Locating the pressure that yields a desired lattice parameter c for HfSn3O8 (I-42m)

This section locates the pressure at which the calculated lattice parameter c of HfSn3O8 (I-42m) equals 10.5181 Å, within 0.0100 Å. All runs use PBEsol in VASP. Calculations are available only at 0, 2.5, 5, 7.5 and 10 GPa.

We start at 0 GPa and obtain 10.6645 Å.

The value obtained so far is too high. It is known that pressure usually shortens the lattice parameters, so the search moves to 2.5 GPa and obtains 10.5897 Å.

The last two results, joined by a straight line, meet the target at roughly 4.9 GPa. At 5 GPa, the nearest setting, the calculation yields 10.5220 Å.

This lies within the tolerance, and the search ends after three runs.